# Finding the pressure that gives NaHO (Cmcm) a chosen mean nearest-neighbour distance

The target is a mean nearest-neighbour distance of 1.426 Å for NaHO (Cmcm), within 0.001 Å, and the variable to adjust is the pressure. Each run was a calculation with PBE in VASP 6.6.1. For this part of the report, the only settings that could be modelled were 0, 1.5, 3 and 6 GPa.

A first run was made at 6 GPa, and the result is 1.411 Å. It is known that pressure usually brings the atoms closer together. As the result up to this point was too low, this pointed towards 3 GPa, which gave 1.413 Å. The last step went the right way but not far enough, so the next run was further on, at 1.5 GPa. It gives 1.419 Å. A linear estimate from the last two runs puts the target at roughly -0.2 GPa, so the next run was at 0 GPa, the closest setting available. It gives 1.426 Å. Since this is within the tolerance, the search stopped at this point, having taken four runs.